This workflow searches 16 crystals of space group C2/m for a minimum direct gap of 2.34 eV, accepting results within 0.10 eV. Each candidate is calculated in turn with HSE06 in VASP. The crystal structures were relaxed beforehand with r2SCAN.

For all candidates, the mean atomic mass is available in advance:

| candidate | mean atomic mass (u) |
|---|---|
| HfTiPt2S8 | 73 |
| Ge6Te2Se3S | 80 |
| Mg2TaN3 | 45 |
| HfTi2SiO8 | 36 |
| Ga4GeO8 | 37 |
| ScGaN2 | 36 |
| ScInCu2O4 | 44 |
| NbCuO3 | 41 |
| TiPt2SnS8 | 68 |
| NbCuS3 | 51 |
| La2YCu3O6 | 54 |
| Zr2HfTiS8 | 55 |
| HfTiGe2O8 | 42 |
| TiPtSn2Se8 | 93 |
| LaSc4InN6 | 43 |
| Pb4Te2SeS | 149 |

In earlier results for crystals of space group C2/m, crystals whose mean atomic mass is higher mostly have a minimum direct gap that is smaller. This trend steers the search.

The search starts with ScGaN2. Its minimum direct gap comes out at 2.55 eV. Since the value is too high, NbCuO3 is tried next because of its higher mean atomic mass of 41 u. Its result is 2.27 eV. The value is close enough to 2.34 eV, so this is the crystal required.